## Selecting from crystals that contain niobium by minimum direct gap

Of 15 crystals that contain niobium, which reaches a minimum direct gap of 3.940 eV (tolerance 0.090 eV)? Each candidate is calculated in turn with r2SCAN in VASP 6.6.1. Structures: relaxed with LDA before these calculations. The table gives the known mean atomic mass of each candidate.

```
candidate	mean atomic mass (u)
Hf2NbIrO8 (Cmm2)	64
Nb3Al3N8 (P-6)	34
Cs2Nb2I3Br3 (Amm2)	107
ScNbO4 (P-4m2)	34
LuHf2NbO8 (Cmm2)	63
LaNbPb2O6 (Pmm2)	74
TaNbO5 (Pm)	51
TaNbIn2O8 (I-4m2)	53
TaNbN2 (Imm2)	75
Sr2NbBiO6 (Amm2)	57
Sr2LaNbO6 (Amm2)	50
Sr2ScNbO6 (Amm2)	41
LuNbO4 (P-4m2)	55
NbAlPb2O6 (Pmm2)	63
LiNbO3 (R3c)	30
```

Among crystals that contain niobium, those with a higher mean atomic mass have mostly had a smaller minimum direct gap in earlier results. The choice follows this trend. Run 1: LuHf2NbO8. Result 3.242 eV. A lower mean atomic mass should raise the result. Candidate Sr2LaNbO6 (50 u) gives 2.517 eV. The value for Sr2LaNbO6 went the wrong way. The mean atomic mass is evidently not the only factor. Being below the target, this result points to a crystal with a lower mean atomic mass. Nb3Al3N8, whose mean atomic mass is 34 u, gives 1.701 eV. The result for Nb3Al3N8 moved away from the target, against the rule of thumb. The mean atomic mass is not all that counts. Since the value is below the target, LiNbO3 follows, with its lower mean atomic mass of 30 u. It gives 3.924 eV. That matches the target within tolerance. The search ends with this crystal.